At which biaxial strain in the (0001) plane does the band gap of YOF (R-3m) come to 4.84 eV, within 0.01 eV? I answered this with PBEsol calculations in SIESTA 5.4.2. The settings are limited to -2.4, -1.2, 0, +1.2 and +2.4 %, so any run has to use one of them.

I started at 0 %, which gave 4.96 eV. The result lies above the target, but one run says nothing about the direction, so I added a run at -1.2 %. That gave 5.04 eV.

Wrong direction. On the other side, at +2.4 %, I got 4.84 eV. Since this lies within the tolerance, no further runs were needed. The search took three runs in total.